Mean nearest-neighbour distance of BaCaPb4 (Pnma) as a function of biaxial strain in the (010) plane

This search determines the biaxial strain in the (010) plane that gives BaCaPb4 (Pnma) a mean nearest-neighbour distance of 3.2466 Å within 0.0040 Å. Each run is a PBEsol calculation in the unnamed code. Only the following settings can be computed: 0, +1.5, +3 and +4.5 %.

Starting at 0 %, the result is 3.2162 Å. The next run uses +3 % and gives 3.2577 Å. It was chosen because the value so far is too low and stretching a crystal usually moves its atoms apart. The linear estimate from the last two runs is about +2.2 %. The closest setting that can be run is +1.5 %, and it gives 3.2401 Å. Between +1.5 % and +3 % no further setting is available, and the target of 3.2466 Å falls between their results. Neither is close enough. +1.5 % comes nearest with 3.2401 Å. A linear estimate puts the target at roughly +2.1 %.